Selecting one of the crystals of space group Pmc2_1 by its formation energy

Out of 15 crystals of space group Pmc2_1 we seek one whose formation energy is -0.592 eV/atom to within 0.040 eV/atom, computing the formation energy for one candidate at a time with PBEsol in VASP. Known values of the mean atomic mass for the candidates are as follows.

| candidate | mean atomic mass (u) |
|---|---|
| ZrHfB2 | 72.8 |
| MoSiGe | 65.6 |
| PdPtSiSn | 112.1 |
| CdCuO2 | 52.0 |
| CoPtSi2 | 77.5 |
| ZnCdTe2 | 108.2 |
| ScWSiGe | 82.4 |
| ScBN2 | 20.9 |
| Mn2SO3 | 31.7 |
| AlCdNO | 42.3 |
| TiAl2Rh | 51.2 |
| ZrSiO4 | 30.6 |
| ZrNiGe2 | 73.8 |
| Zn2TeSe | 84.3 |
| ZnGeO2 | 42.5 |

Among crystals of space group Pmc2_1, a higher mean atomic mass has mostly gone together with a higher formation energy in earlier results. The search uses this as a guide.

The first candidate is ZrSiO4, with a formation energy of -3.078 eV/atom.

The result lies below the target, which points to a higher mean atomic mass. The next candidate is PdPtSiSn, with 112.1 u, and it gives -0.554 eV/atom.

The deviation is within the tolerance. The crystal sought has therefore been found after two runs.